Question: at which pressure does the mean nearest-neighbour distance of NiPtSi2 (Pmc2_1) come to 2.2908 Å, within 0.0020 Å? I answer it with PET-OMAD-S calculations in UPET. Only 0, 5, 10 and 15 GPa can be computed, so I stay with those.

I begin with 0 GPa and get 2.3227 Å. I need to correct a value that is too high. Given that pressure usually brings the atoms closer together, the setting to try is 10 GPa. It yields 2.2896 Å. That is within the tolerance, so I stop here.